## The biaxial strain in the (0001) plane that gives ZnCdSi2O6 (R3) a chosen minimum direct gap

At which biaxial strain in the (0001) plane does the minimum direct gap of ZnCdSi2O6 (R3) reach 3.035 eV? A deviation of 0.030 eV is allowed. The runs use PBE+D3(BJ) in GPAW. Before these calculations, the structures were relaxed. The method for that step was r2SCAN. The settings at which a calculation may be performed are restricted to 0, +1.5, +3 and +4.5 %.

The first run is at 0 %. It gives 3.108 eV. An end setting was tried first, and the value was too high. The remaining settings all lie on one side of it. Next comes +3 %, which gives 2.844 eV. Draw a straight line through the last two results. It meets the target near +0.8 %. The closest setting is +1.5 %, which gives 3.020 eV. This is within the tolerance. The search ends here.